We want the pressure at which the lattice parameter c of AlB7P8 (P-6m2) reaches 6.53 Å, within 0.04 Å, and we find it with PBE+D3(BJ) calculations in GPAW. Here the calculations cover 0, 2, 4 and 6 GPa and no other settings.

Running first at 0 GPa, we get 6.82 Å.

Right now we are too high. Here the physics helps: pressure usually shortens the lattice parameters. That points us to 4 GPa, which gives 6.29 Å.

A straight line through the last two runs hits the target at about 2.2 GPa. The nearest setting we can use is 2 GPa, and it gives 6.51 Å.

That is within the tolerance, so we stop here after three runs.